**Finding a target work function among films that contain arsenic**

We look for a work function of 2.341 eV, within 0.100 eV, among 10 films that contain arsenic. Each candidate is calculated in turn with r2SCAN in the unnamed code. Here are the mean nearest-neighbour distances of all candidates, taken from earlier calculations.

| candidate | crystal structure | film | mean nearest-neighbour distance (Å) |
|---|---|---|---|
| Al3GaIn2As6(100) | C2/m | 20.4 Å | 2.6161 |
| SrRu2As2(100) | I4/mmm | 8.3 Å | 2.5730 |
| CuGe2As3(010) | Cc | 17.8 Å | 2.3667 |
| Ti10Ta5Bi3As2(110) | – | 12 Å, As at the surface | 2.7902 |
| BaHfAs2(11-20) | R-3m | 10.0 Å | 2.8035 |
| Ce2AsN(11-20) | R-3m | 3.8 Å | 2.3823 |
| BAs(110) | zinc blende | 5.1 Å | 2.0417 |
| Ba4Sr8As6O3(100) | – | 7 Å, Ba at the surface | 2.7494 |
| NiAs(11-20) | NiAs type | 3.6 Å | 2.3056 |
| Sr2As(100) | I4/mmm | 9.5 Å | 3.1621 |

To choose among the candidates, we use what earlier results show for films that contain arsenic: a larger mean nearest-neighbour distance mostly comes with a smaller work function.

The search begins with CuGe2As3(010), whose work function is 4.742 eV.

Since the value lies above the target, we take Sr2As(100), whose mean nearest-neighbour distance is larger at 3.1621 Å. Its result is 2.382 eV.

That matches the target 2.341 eV within the tolerance, and the search ends after two runs.